### Finding the strain along [100] under uniaxial stress that gives BaH2 (Pnma) a chosen band gap

For BaH2 (Pnma), we look for the strain along [100] under uniaxial stress that gives a band gap of 2.22 eV within 0.01 eV. The band gap is calculated with LDA, using FLEUR MaX-R8.1. All structures had first been relaxed with PBEsol. The properties were then calculated with another method. For this question, the set of allowed settings is fixed: -2.4, -1.2, 0, +1.2 and +2.4 %.

At 0 %, the first run gives 2.39 eV.

The value is above the target. With only one run we cannot tell which way to move, so we try -1.2 %. The result is 2.33 eV.

A linear estimate from the last two runs puts the target near -3.4 %. We use the closest available setting, -2.4 %. It gives 2.22 eV.

This result is within the tolerance, and the search ends after three runs.